## A crystal of specified volume per atom from crystals that contain indium

Target: a volume per atom of 28.59 Å³ within 0.80 Å³, among 11 crystals that contain indium. Each candidate is calculated in turn with r2SCAN+D3(BJ) in the unnamed code. Each candidate's mean atomic mass is known beforehand and listed below.

| candidate | mean atomic mass (u) |
|---|---|
| YScInN3 (P3m1) | 48.5 |
| InAuO2 (P4/mmm) | 85.9 |
| YIn3O6 (Pc) | 52.9 |
| InAgS2 (I-42d) | 71.7 |
| In3As2P (Pmm2) | 87.5 |
| InTe (R3m) | 121.2 |
| BaInIO2 (Cmcm) | 82.2 |
| In2TeSe (Cm) | 109.1 |
| In2CS (P3m1) | 68.4 |
| InSe (P-6m2) | 96.9 |
| InBiO3 (R3c) | 74.4 |

Earlier results for crystals that contain indium show that a higher mean atomic mass mostly goes with a larger volume per atom. This guides the choice among the candidates.

1. First candidate: InTe, giving 35.96 Å³.
2. The result is too high, so InSe follows, with a lower mean atomic mass of 96.9 u. It yields 29.56 Å³.
3. By a straight line through the last two results, the target lies at a mean atomic mass of about 93.2 u. In3As2P (87.5 u) is nearest and yields 27.16 Å³.

Search ended without a match after three runs. From the results and the search rule, the wanted crystal should have a mean atomic mass between 87.5 u and 96.9 u, but no untried candidate falls in that range. Closest result: InSe, at 29.56 Å³.